Of 9 crystals of space group P3m1, which reaches a minimum direct gap of 1.49 eV, within 0.04 eV? Calculations with PW91 in VASP answer this, one candidate at a time. Geometries come from a prior relaxation with PBEsol. For all candidates the mean atomic mass is known and listed below.

| candidate | mean atomic mass (u) |
|---|---|
| Zn5CdTe5Se | 96.4 |
| ZnCdSe2 | 83.9 |
| Al3SbAs2 | 58.8 |
| ScInN2 | 46.9 |
| CaMg2BiAs | 74.5 |
| CdHgS2 | 94.3 |
| Pb3TeSeS | 143.4 |
| Si5Ge3 | 44.8 |
| ScAlAsN | 40.2 |

For crystals of space group P3m1, earlier results link a higher mean atomic mass to a smaller minimum direct gap in most cases. The choice follows this rule. Zn5CdTe5Se is calculated first and gives 0.48 eV. The value falls short of the target, so the next candidate has a lower mean atomic mass. ScAlAsN, at 40.2 u, gives 1.68 eV. Drawing a straight line through the two most recent results points to a mean atomic mass of roughly 49.1 u. Among the candidates left, ScInN2 lies closest, at 46.9 u, and its calculation returned 1.51 eV. This meets the target within the tolerance, so the search ends here with this crystal.